At which share of Ag replaced by Cu does Ag (hcp) reach a volume per atom of 11.37 Å³, within 0.30 Å³? This is answered with PBEsol calculations in VASP 6.6.1. Only the settings 0, 25, 50, 87.5 and 100 % are available for calculation.

A first calculation at 50 % gives 14.08 Å³. The value lies too high. To find which way to go, the next run is at 25 %, and it gives 15.42 Å³.

The last step was in the wrong direction. Going the other way, the run at 87.5 % gives 12.09 Å³. The direction was right, but the step was short. At 100 %, further on, the result is 11.37 Å³. The deviation from 11.37 Å³ is within the tolerance. In total, the search took four runs.